Which of these 11 crystals of three elements comes to a minimum direct gap of 3.57 eV, within 0.10 eV? Each is calculated in turn with PBEsol using Quantum ESPRESSO.

Previous calculations supply the following values of formation energy:

| candidate | structure | formation energy (eV/atom) |
|---|---|---|
| CaLi4N2 | I4_1/amd | -0.5632 |
| ZnHgS2 | R3m | -0.4662 |
| BaTa2O6 | Pbam | -3.0940 |
| ScAuO2 | R-3m | -2.2708 |
| Ga3InN4 | P-4m2 | -0.4294 |
| LiPbF3 | cubic perovskite | -2.5603 |
| Li3BiO4 | I-42m | -1.5148 |
| PbPTe3 | P2_1/c | -0.0717 |
| HfGe5N8 | I-4 | -0.3281 |
| HfSi3O8 | C2 | -2.9628 |
| KLiSe2 | P6_3/mmc | -0.8296 |

For crystals of three elements, previous calculations show a trend: as the formation energy rises, the minimum direct gap mostly falls. A higher formation energy therefore suggests a smaller minimum direct gap. For Li3BiO4, calculated first, the result is 1.40 eV. The result is below the target. We turn to BaTa2O6, whose formation energy is lower at -3.0940 eV/atom, and obtain 3.53 eV. The search stops here, since this crystal meets the requirement. It took two runs.